## Crystals of the NiAs type: selection by density

Goal: among 10 crystals of the NiAs type, find one with a density of 6.783 g/cm³, within 0.200 g/cm³. Density is calculated one candidate at a time with r2SCAN in VASP 6.6.1. Candidates with their known mean atomic mass:

| candidate | mean atomic mass (u) |
|---|---|
| NiB | 34.8 |
| CdS | 72.2 |
| InAs | 94.9 |
| HgTe | 164.1 |
| PbTe | 167.4 |
| InAu | 155.9 |
| AlCu | 45.3 |
| CoSn | 88.8 |
| NbSi | 60.5 |
| MgTe | 76.0 |

Among crystals of the NiAs type, earlier results link a higher mean atomic mass to a higher density in most cases. The search uses this to pick the next candidate.

1. First candidate: MgTe. Density: 4.803 g/cm³.
2. The result is below target, so InAs, with a higher mean atomic mass of 94.9 u, is next. It gives 6.753 g/cm³.

The result is close enough to 6.783 g/cm³, so this crystal is the one. Search finished.